### Reaching a set median optical transition energy in Sc2Ge2O7 (C2/m) by varying the pressure

Goal: find the pressure at which Sc2Ge2O7 (C2/m) has a median optical transition energy of 8.54 eV (±0.02 eV). All runs used HSE06+BSE in VASP. Relaxation was done separately, with HSE06. Runs are only available at 0, 3, 6, 9 and 12 GPa.

At 0 GPa the result is 8.17 eV. The value from the first run, at the edge of the available settings, is too low. That leaves one direction only, and 3 GPa gives 8.34 eV. The last two runs, joined by a straight line, put the target near 6.5 GPa. The closest available, 6 GPa, gives 8.49 eV. Not far enough yet. Going further, to 9 GPa, gives 8.60 eV. The target of 8.54 eV lies between the results for 6 GPa and 9 GPa, which are adjacent settings, yet neither is within the tolerance. 6 GPa comes closest at 8.49 eV. Linear interpolation puts the crossing near 7.4 GPa.